At which thickness of a film with (10-10) faces does the density of states near the Fermi level of LaY (R-3m) come to 1.88 states/eV per atom, within 0.01 states/eV per atom? We answer this with PBE runs in CP2K 2026.2. We can run the calculations only at 4.2, 5.3, 6.4 and 7.4 Å.

First run at 4.2 Å: 2.32 states/eV per atom. The first run sits at an end of the available settings and comes out too high. That leaves settings on one side only. Next is 6.4 Å, which gives 1.91 states/eV per atom. We continue in the same direction, to 7.4 Å, since the last step falls short. Result: 1.88 states/eV per atom. The result falls within the tolerance, and the search ends.

All runs so far appear here in order:

| thickness (Å) | DOS within 0.2 eV of the Fermi level (states/eV per atom) |
|---|---|
| 4.2 | 2.32 |
| 6.4 | 1.91 |
| 7.4 | 1.88 |